Suppose we need the lattice parameter a of MgO (rock salt) to be 4.3420 Å, within 0.0040 Å. We find the share of Mg replaced by Zn that achieves this by calculating with PET-OMat-S in UPET at one setting after another. The calculations can only be run at the following settings: 0, 25, 50, 75 and 100 %.

We begin at 75 % and obtain 4.3212 Å.

That is lower than we want. One run alone does not show which way the setting should change, so a second run follows at 100 %, giving 4.3406 Å.

This meets the target within the tolerance, and the search stops here. All together, two runs were made.